Which of the 8 crystals of space group C2/m has a volume per atom of 16.74 Å³, give or take 0.30 Å³? I checked one candidate at a time with r2SCAN calculations in VASP.

Below is the mean atomic mass of each candidate, which was known beforehand.

| candidate | mean atomic mass (u) |
|---|---|
| Hf3SnO8 | 65.2 |
| CaFeBrO2 | 41.6 |
| YCu3Bi2O6 | 66.1 |
| Ag2SnPbS4 | 83.7 |
| Ga3WMo2O12 | 43.2 |
| V2CdO6 | 34.5 |
| Ga2PN | 46.1 |
| Al4GeO8 | 23.7 |

For crystals of space group C2/m, previous results suggest that the mean atomic mass and the volume per atom mostly rise together. Candidates with a higher mean atomic mass should therefore have a larger volume per atom, and I chose on that basis.

The first candidate was Ga2PN, and its volume per atom came out as 15.64 Å³. The value was below the target. Going to a higher mean atomic mass meant Hf3SnO8, at 65.2 u, which gave 12.35 Å³. Contrary to the rule of thumb, Hf3SnO8 ended up further from the target, so other things besides the mean atomic mass matter too. Since the result was too low, I moved to a crystal with a higher mean atomic mass, Ag2SnPbS4 (83.7 u), and got 21.06 Å³. To bring the value down, I chose YCu3Bi2O6, with a lower mean atomic mass of 66.1 u, and it gave 16.54 Å³. That matches the target of 16.74 Å³, so the search among the crystals ended here after four runs.